Here the question is which of 15 crystals of space group P1 reaches a band gap of 3.27 eV, give or take 0.10 eV. The band gap is computed for one candidate at a time, with PBEsol in the unnamed plane-wave code.

We already have the mean atomic mass for each crystal, as follows.

```
candidate       mean atomic mass (u)
Al5GaIn2Sb4As4                  76.3
ScAlGa4In2Se12                  76.4
TaNbTeSe7                       95.4
SiGe3N4O2                       33.4
HfMn3Fe3Si4Ge2                  59.1
GeSn2TeSe3                      96.4
Al4Ga2Sb3AsP2                   62.5
In4Cu4Te3SeS4                   81.5
TiSiGeSnO8                      32.9
Si3GeAs4SeO                     55.2
Cd2SiGeAsP3                     61.7
Zn3Be2CdTe6                     91.0
HfSiGe4Sn2O16                   41.3
Al2GaInN4                       36.8
YSc2In2N5                       47.8
```

The choice is guided by earlier results for crystals of space group P1, in which a higher mean atomic mass mostly goes with a smaller band gap.

GeSn2TeSe3 is the first candidate. Its result is 0.00 eV.

The result lies below the target, so we pick Al2GaInN4, whose mean atomic mass of 36.8 u is lower. Its result is 1.64 eV.

Because the last result is too low, the next choice is TiSiGeSnO8, a crystal with a lower mean atomic mass (32.9 u). It gives 3.28 eV.

With this result inside the tolerance, the search stops here, after three runs.